**Setting the mean nearest-neighbour distance of TaNbSb2 (Imm2) through the choice of biaxial strain in the (100) plane**

The aim is the biaxial strain in the (100) plane that brings the mean nearest-neighbour distance of TaNbSb2 (Imm2) to 2.7571 Å, within 0.0010 Å. Calculations with PET-OMAD-S in UPET 0.3.1 answer this. Runs exist for -1.6, -0.8, 0, +0.8 and +1.6 % and for no other setting.

Starting at 0 %, the result is 2.7686 Å.

Because stretching a crystal usually moves its atoms apart, a value that is too high calls for -1.6 %. This gives 2.7568 Å. The target of 2.7571 Å is thus met within tolerance, after two runs.